Search for a target maximum zone-centre phonon frequency without LO shift among crystals of space group I4/mmm

This entry documents a search among 11 crystals of space group I4/mmm for a maximum zone-centre phonon frequency without LO shift of 743.2 cm⁻¹ (tolerance 30.0 cm⁻¹), evaluating candidates individually with r2SCAN+rVV10 in the unnamed plane-wave code. For reference, the volumes per atom of the candidates, taken from earlier calculations, are as follows.

<table>
<tr><th>candidate</th><th>volume per atom (Å³)</th></tr>
<tr><td>Ca4As2O</td><td>22.364</td></tr>
<tr><td>LiCd2P2</td><td>20.729</td></tr>
<tr><td>Ti2CO2</td><td>12.570</td></tr>
<tr><td>CdBi2</td><td>28.183</td></tr>
<tr><td>Zr2Pb3O7</td><td>15.005</td></tr>
<tr><td>PdBi2</td><td>24.580</td></tr>
<tr><td>Ca4Bi2O</td><td>26.089</td></tr>
<tr><td>LiMg2P2</td><td>19.648</td></tr>
<tr><td>TaNbAl2Pb4O12</td><td>12.128</td></tr>
<tr><td>Ca4Sb2O</td><td>25.229</td></tr>
<tr><td>Ca4P2O</td><td>21.415</td></tr>
</table>

Earlier results for crystals of space group I4/mmm show that those with a larger volume per atom mostly have a lower maximum zone-centre phonon frequency without LO shift. This guides the choice of the next candidate.

The first candidate is Ca4Sb2O, with a maximum zone-centre phonon frequency without LO shift of 353.5 cm⁻¹. This result is too low. A crystal with a smaller volume per atom is therefore next. This is Zr2Pb3O7, with a volume per atom of 15.005 Å³. It gives 711.7 cm⁻¹. A linear estimate from the last two results places the target near a volume per atom of 14.106 Å³. The closest remaining candidate is Ti2CO2, at 12.570 Å³, which yields 749.5 cm⁻¹. The search therefore ends with this crystal, having required three runs in total.